Searching crystals that contain arsenic for a chosen band gap

Among 10 crystals that contain arsenic, one with a band gap of 0.79 eV, within 0.03 eV, is wanted. The calculations are done with r2SCAN+D3(BJ) in VASP, candidate by candidate. The crystal structures were relaxed beforehand with r2SCAN, a different method from the one used for these calculations.

The following table shows the known mean atomic mass of each candidate.

\begin{tabular}{lr}
\hline
candidate & mean atomic mass (u) \\
\hline
In3As2P (Pmm2) & 88 \\
Ga3SbAs2 (P2/m) & 80 \\
Al6As5P (Cm) & 47 \\
AlGaSbAs (R3m) & 73 \\
AlGaIn4As6 (Cm) & 84 \\
In5Sb3As2 (R3m) & 109 \\
Al2In2SbAs2P (Pm) & 73 \\
AlIn2Sb2As (P3m1) & 96 \\
Ga5Sb3As2 (R3m) & 86 \\
Al5Sb3As2 (R3m) & 65 \\
\hline
\end{tabular}

Among crystals that contain arsenic, earlier results suggest that the band gap is mostly smaller when the mean atomic mass is higher. The search makes use of this trend.

We begin with Ga5Sb3As2. Its band gap comes out as 0.00 eV.

That is too low. Moving to a lower mean atomic mass, we take Al5Sb3As2, whose mean atomic mass is 65 u. Its result is 0.82 eV.

That is close enough to 0.79 eV, and the search among the crystals is complete.